Out of 8 films with (010) faces, one is sought whose minimum direct gap equals 1.7 eV within 0.1 eV. The minimum direct gap is computed candidate by candidate with PBE in the unnamed code.

The table below lists the mean nearest-neighbour distance for each candidate. These values come from earlier calculations.

```
candidate        crystal structure                    film  mean nearest-neighbour distance (Å)
Ca4LiGaAs4(010)                 Cm                   8.5 Å                               2.6426
Sc3Al2N5(010)                 Immm                   6.6 Å                               2.1164
GeSnO4(010)                   Cmmm                   6.6 Å                               1.9442
GaIn2Sb2As(010)                 Cm                   4.5 Å                               2.5923
ScAlGaN3(010)                 C2/c                   9.3 Å                               2.0387
LaInCu2O4(010)                C2/m                   3.6 Å                               1.9024
Zr2SO3(010)                      –  10 Å, S at the surface                               2.1829
GeSnSb2Te5(010)                 Cm                   6.2 Å                               2.8088
```

Among films with (010) faces, a larger mean nearest-neighbour distance mostly goes with a smaller value of the minimum direct gap, according to earlier results. The search uses this relation.

The search starts with Sc3Al2N5(010), which gives 1.0 eV. Since the result is too low, a candidate with a smaller mean nearest-neighbour distance is chosen. LaInCu2O4(010) has a mean nearest-neighbour distance of 1.9024 Å and gives 1.7 eV. This crystal meets the target of 1.7 eV within the tolerance. Two runs were needed in total.